Aim: the biaxial strain in its plane that brings the density of states near the Fermi level of HfNbS4 (single layer) to 0.41 states/eV per atom, within 0.01 states/eV per atom. Method: LDA in VASP 6.6.1. I took the crystal structures from a previous relaxation with PBE. I can run the calculations only at the following settings: -2, -1, 0, +1 and +2 %.

At +2 %, the first calculation yields 0.49 states/eV per atom. 0 % is my second choice: the first run sat at one end of the available settings and returned a value that was too high, so the remaining options all lie on one side. The run with 0 % gives 0.41 states/eV per atom. With this the target is met, and I close the search after two runs.